The task was to find the pressure at which the lattice parameter b of ZrNbV2Si4 (Pmm2) reached 7.04 Å, within 0.01 Å. This was answered with calculations using r2SCAN in VASP. Only the settings 0, 4, 8 and 12 GPa were accessible to the calculations.

Starting at 0 GPa, the calculation returned 7.20 Å.

The next setting followed from physics: pressure usually shortens the lattice parameters. As the value was too high, we ran 8 GPa, which gave 7.09 Å.

A straight line through the last two runs reached the target at about 11.6 GPa. The nearest available setting was 12 GPa, which gave 7.04 Å.

This was within the tolerance, and the search ended there.